The question was which of 13 crystals of two elements has a minimum direct gap of 10.9 eV, to within 0.3 eV. I calculated the minimum direct gap for one candidate at a time with DSH in VASP 6.6.1. These calculations start from structures relaxed earlier with r2SCAN.

The mean atomic mass of each candidate, which was already available, is shown in the table that follows.

<table>
<tr><th>candidate</th><th>structure</th><th>mean atomic mass (u)</th></tr>
<tr><td>SiO2</td><td>P1</td><td>20</td></tr>
<tr><td>SrO</td><td>rock salt</td><td>52</td></tr>
<tr><td>AlP</td><td>P4_2/mnm</td><td>29</td></tr>
<tr><td>CdS</td><td>wurtzite</td><td>72</td></tr>
<tr><td>GeO2</td><td>P1</td><td>35</td></tr>
<tr><td>La2O3</td><td>R-3c</td><td>65</td></tr>
<tr><td>SnO2</td><td>P1</td><td>50</td></tr>
<tr><td>Y2S3</td><td>P-3m1</td><td>55</td></tr>
<tr><td>SrO</td><td>P6_3/mmc</td><td>52</td></tr>
<tr><td>Li2O</td><td>antifluorite</td><td>10</td></tr>
<tr><td>BAs</td><td>wurtzite</td><td>43</td></tr>
<tr><td>SnO2</td><td>Pbcn</td><td>50</td></tr>
<tr><td>La2Se3</td><td>P-3m1</td><td>103</td></tr>
</table>

I chose candidates with one trend in mind: in earlier results for crystals of two elements, those with a higher mean atomic mass tend to have a smaller minimum direct gap.

1. First up was GeO2, at 8.8 eV.
2. With the result too low, I turned to SiO2, which has a lower mean atomic mass (20 u), and obtained 11.1 eV.

This crystal fits the target, so no further candidates needed checking.